Calculations with HSE06@PBE in GPAW are made, candidate by candidate, to find which of 11 crystals that contain zinc reaches a band gap of 1.30 eV within 0.07 eV. The geometries used here were obtained from an earlier relaxation with r2SCAN. Known values of mean atomic mass for all candidates are given in the following table.

<table>
<tr><th>candidate</th><th>structure</th><th>mean atomic mass (u)</th></tr>
<tr><td>ZnIn4CdS8</td><td>F-43m</td><td>64</td></tr>
<tr><td>ZnSnO3</td><td>R-3</td><td>46</td></tr>
<tr><td>Zn3SiGe2C3S3</td><td>P31m</td><td>42</td></tr>
<tr><td>Mg3Zn2Cd3S8</td><td>Pm</td><td>50</td></tr>
<tr><td>Mg3Zn2Cd3Se8</td><td>Pm</td><td>73</td></tr>
<tr><td>ZnO</td><td>P6_3mc</td><td>41</td></tr>
<tr><td>ZnSiAs2</td><td>I-42d</td><td>61</td></tr>
<tr><td>Zn5HgSe6</td><td>Pm</td><td>83</td></tr>
<tr><td>ZnGe2SnO7</td><td>C2</td><td>40</td></tr>
<tr><td>Zn7HgTe7Se</td><td>Pm</td><td>102</td></tr>
<tr><td>Mg3Zn2Cd3Te8</td><td>Pm</td><td>98</td></tr>
</table>

Among crystals that contain zinc, a higher mean atomic mass has mostly gone with a smaller band gap in earlier results. The choice of candidate is guided by this.

For Mg3Zn2Cd3Te8, the first candidate, a band gap of 1.90 eV is obtained.

With the result too high, Zn7HgTe7Se is calculated next, as its mean atomic mass of 102 u is higher. The value obtained is 1.31 eV.

This result is close enough to 1.30 eV, and the crystal is taken as the one sought. In total, two runs were made.